# Finding the biaxial strain in the (0001) plane that gives GaInSbP (R3m) a desired mean nearest-neighbour distance

The question here is at which biaxial strain in the (0001) plane the mean nearest-neighbour distance of GaInSbP (R3m) reaches 2.462 Å, within 0.001 Å. Calculations with PBEsol in VASP are used to answer it. Calculations are available only at the following settings: -1.5, -0.75, 0, +0.75 and +1.5 %.

The first run, at 0 %, gives 2.476 Å.

The value so far is too high. Since stretching a crystal usually moves its atoms apart, the next setting to try is −1.5 %, which gives 2.462 Å.

This is close enough to 2.462 Å to end the search, which took two runs in total.